We want the maximum atomic spin moment of MnCoP (Pnma) to equal 2.641 μB, within 0.007 μB. The setting we vary is the biaxial strain in the (001) plane. Each run is a PBE calculation in GPAW. Keep in mind that only a few settings are available. They are -2.25, -1.5, -0.75 and 0 %.

Our starting point is 0 %. There the calculation gives 2.657 μB. The first run sat at one end of the range of settings, and its result came out too high. That leaves settings on one side only. The next run, at −1.5 %, gives 2.586 μB. The results at −1.5 % and 0 % bracket the target. We choose −0.75 %, a setting between the two. The result is 2.623 μB. The settings −0.75 % and 0 % are neighbours. The target of 2.641 μB lies between their results. Neither result is within the tolerance, though. The closer one is 0 %, with 2.657 μB. A straight line between the two results reaches the target at about −0.35 %.